The question addressed here is at which pressure the lattice parameter a of BaTi2PbO6 (P4/mmm) equals 3.89 Å to within 0.01 Å. Calculations with PBEsol in Quantum ESPRESSO 7.5 are used to answer it. The available runs are restricted to the settings 0, 5, 10 and 15 GPa.

The first run, at 0 GPa, gives 3.95 Å. It is known that pressure usually shortens the lattice parameters. With the present value too high, the appropriate next setting is 5 GPa, and it gives 3.92 Å. Drawing a straight line through the two most recent results gives about 10.0 GPa for the target. The run at 10 GPa, the nearest available setting, gives 3.89 Å. The result agrees with the target of 3.89 Å within the tolerance, so no further run is needed.